At which pressure does the lattice parameter b of TiSiO4 (P2/c) come to 5.202 Å, within 0.003 Å? I settle this with SevenNet-l3i5 calculations in SevenNet. The set of settings I can compute is fixed to 0, 4, 8 and 16 GPa, and no other setting can be checked.

The first run, at 16 GPa, gives 5.138 Å. The result so far is too low. Since pressure usually shortens the lattice parameters, I move to 8 GPa, which gives 5.165 Å.

Drawing a straight line through the last two runs puts the target at roughly -3.0 GPa. I take 0 GPa, the nearest available, and get 5.202 Å. That meets the target of 5.202 Å within the tolerance, and the search ends after three runs.

The table below lists all runs described above, in the order in which I made them.

| pressure (GPa) | b (Å) |
|---|---|
| 16 | 5.138 |
| 8 | 5.165 |
| 0 | 5.202 |